### Solution: the biaxial strain in the (010) plane needed for a given volume per atom of ZrTi2NbSi6Ge2 (C222)

The task is to find the biaxial strain in the (010) plane at which ZrTi2NbSi6Ge2 (C222) has a volume per atom of 15.34 Å³, to within 0.04 Å³. The volume per atom is calculated with PBEsol in VASP 6.6.1. Calculations can only be carried out at the following settings: -1.6, -0.8, 0, +0.8 and +1.6 %.

The first run, at 0 %, gives 14.96 Å³. It is known that stretching a crystal usually gives it more volume. Since the value so far is too low, this points the search toward +0.8 %, and that setting gives 15.16 Å³. A straight line through the last two runs reaches the target at about +1.52 %. The nearest available setting is +1.6 %, which gives 15.36 Å³. This meets the target of 15.34 Å³ within the tolerance, and the search ends.